**Density of Co2RuSi6 (P-3m1) as a function of biaxial strain in the (11-20) plane**

The question considered here is at which biaxial strain in the (11-20) plane the density of Co2RuSi6 (P-3m1) reaches 5.36 g/cm³, to within 0.01 g/cm³. It is answered by calculations with PBEsol in the unnamed code. Calculations can be performed only at the following settings: -1, 0, +1 and +2 %.

Starting at 0 %, one obtains 5.41 g/cm³. At this stage the result is too high. It is known that stretching a crystal usually lowers its density, and the search therefore moves to +1 %, where the value is 5.36 g/cm³. The deviation from the target is within the tolerance, and the search ends here.